The question addressed here is at which share of Y replaced by Sr the lattice parameter a of YN (rock salt) equals 4.934 Å to within 0.002 Å. Calculations with CHGNet 0.3.0 in the chgnet package are used to answer it. The available runs are restricted to the settings 0, 3.7, 6.25 and 12.5 %.

Starting at 6.25 %, the calculation returns 4.945 Å.

The result lies above the target. To establish the direction, a second calculation is carried out at 0 %, which yields 4.922 Å.

From the last two runs, a linear estimate puts the target at approximately 3.3 %. The next run is therefore at 3.7 %, the nearest setting available, and gives 4.934 Å.

With this result the target of 4.934 Å is met within the tolerance, and the search ends.